The task is to find the biaxial strain in the (0001) plane at which WTeSe (P-6m2) has a volume per atom of 22.72 Å³, to within 0.05 Å³, using calculations with PET-OMat-S+D3(BJ) in UPET. The set of possible settings is fixed: runs can be made at 0, +1, +2 and +3 %, but not at any other value.

The first calculation, at 0 %, yields 22.11 Å³. Since the value is too low and stretching a crystal usually gives it more volume, there is no need to test settings on the other side. The next run, at +2 %, produces 22.75 Å³.

This lies within the tolerance of the target, so the search ends here. Interpolated between the runs, the setting for exactly 22.72 Å³ comes out at around +1.91 %.